### Setting the density of Ba3ZrTi2O9 (P4mm) by strain along [100] under uniaxial stress

Which strain along [100] under uniaxial stress gives Ba3ZrTi2O9 (P4mm) a density of 6.087 g/cm³? A deviation of up to 0.004 g/cm³ is accepted. The density is calculated with PBEsol in VASP 6.6.1. Runs are possible only at 0, +1, +2 and +3 %.

Start at 0 %. This gives 6.138 g/cm³. The value so far is too high. Since stretching a crystal usually lowers its density, the next setting is +2 %. It gives 6.085 g/cm³. This meets the target, 6.087 g/cm³, within the tolerance. The search took two runs. For exactly 6.087 g/cm³, interpolation suggests about +1.92 %.